Which of 8 crystals that contain zirconium has a minimum direct gap of 0.786 eV, within 0.100 eV? To answer this, the candidates are calculated one at a time with rVV10 in Quantum ESPRESSO. All structures had first been relaxed with PBE+D3(BJ).

The table below lists the mean atomic mass of each candidate. These values are already known.

| candidate | mean atomic mass (u) |
|---|---|
| Zr3SnSe7S (P3m1) | 81.44 |
| ZrP2H2O6 (P-3m1) | 22.83 |
| ZrSe2 (P4_2/nmc) | 83.06 |
| ZrHfO4 (C2/m) | 55.62 |
| ZrSe2 (P2_1/c) | 83.06 |
| ZrSnS4 (P3m1) | 56.36 |
| ZrSe2 (Pca2_1) | 83.06 |
| ZrI4 (P2/c) | 119.76 |

Among crystals that contain zirconium, the mean atomic mass and the minimum direct gap mostly move in opposite directions. So a higher mean atomic mass points to a smaller minimum direct gap. This guides the next choice.

1. The first calculation is for ZrP2H2O6. Its minimum direct gap is 4.260 eV.
2. The value is too high. So the search moves to a higher mean atomic mass. The next candidate is ZrSe2 (P4_2/nmc) (83.06 u), which gives 0.496 eV.
3. A straight line through the last two results puts the target at a mean atomic mass of about 78.42 u. Of the candidates left, Zr3SnSe7S comes nearest, at 81.44 u. It gives 0.825 eV.

This crystal is the one sought. The search took three runs.